Which of these 13 crystals that contain sulfur has a minimum direct gap of 1.8 eV, give or take 0.1 eV? We go through them one by one, computing the minimum direct gap with PBE+D3(BJ) in VASP 6.6.1.

The table below gives the mean atomic mass, which we already have for each candidate.

```
candidate      structure  mean atomic mass (u)
Na2S        antifluorite                  26.0
In8TeSe4S3          P3m1                  91.1
Al2S3              P-3m1                  30.0
ZrPbS2F2            P4mm                  66.8
ZnHgS2              P3m1                  82.5
TiSn3S8            P-3m1                  55.0
InBi2SbS6            R3m                  84.7
W2SeS3              P2/m                  90.5
Mo4Se5S3              Pm                  72.9
In8Se5S3              Pm                  88.1
ZrPtS4              C2/m                  69.1
WMoTe3S               Cm                 115.8
Al4Se3S               Pm                  47.1
```

So, going by earlier results for crystals that contain sulfur, a higher mean atomic mass mostly means a smaller minimum direct gap, and that is how the candidate is chosen. We start with Na2S, and its minimum direct gap comes out as 2.7 eV. We're above the target, so we pick TiSn3S8, whose mean atomic mass of 55.0 u is higher. That gives 0.6 eV. Drawing a straight line through the last two points, the target should sit near a mean atomic mass of 38.4 u. The closest remaining candidate is Al2S3, at 30.0 u, which gives 1.8 eV. That settles it: this crystal is the one we were looking for.